This search looks for an electron affinity of 1.4 eV, within 0.1 eV, among 10 films with (111) faces, calculating one candidate at a time with HSE06@PBE in GPAW. Before these calculations, all structures had been relaxed with PBEsol. For each candidate, the band gap from earlier calculations is as follows:

| candidate | crystal structure | film | band gap (eV) |
|---|---|---|---|
| Na2S(111) | – | 11 Å, Na at the surface | 3.4 |
| Li2O(111) | antifluorite | 15.9 Å | 4.3 |
| Li2Te(111) | antifluorite | 7.4 Å | 3.7 |
| SrF2(111) | fluorite | 10.0 Å | 8.4 |
| KNa3O2(111) | – | 13 Å, K at the surface | 1.8 |
| Si4F(111) | – | 13 Å, H-capped, F at the surface | 1.5 |
| Si(111) | diamond | 6.3 Å, H-capped | 2.1 |
| Cs2SnBr6(111) | Fm-3m | 12.5 Å | 2.6 |
| Mg2Si(111) | antifluorite | 7.3 Å | 1.2 |
| Rb2Se(111) | antifluorite | 4.6 Å | 2.4 |

Earlier results for films with (111) faces show that a larger band gap mostly goes with a smaller electron affinity. This guides the choice.

1. The first run, on Li2O(111), yields 0.9 eV.
2. Too low, so the search moves to a smaller band gap and takes Li2Te(111) (3.7 eV), which yields 1.3 eV.

This crystal fits the target, and no further candidates are needed.